We require the biaxial strain in the (001) plane that brings the mean nearest-neighbour distance of Sr2Ti2Sb2OF2 (I4/mmm) to 2.4524 Å (tolerance 0.0008 Å). Runs were made with UPET at the PET-OMat-S level. Runs are limited to 0, +0.5, +1 and +1.5 %, and no intermediate settings are available.

A first calculation at 0 % yields 2.4411 Å.

Because stretching a crystal usually moves its atoms apart, a value that is too low points towards +1 %. That setting is run next and yields 2.4523 Å.

That is close enough to the target, and the search stops at this point.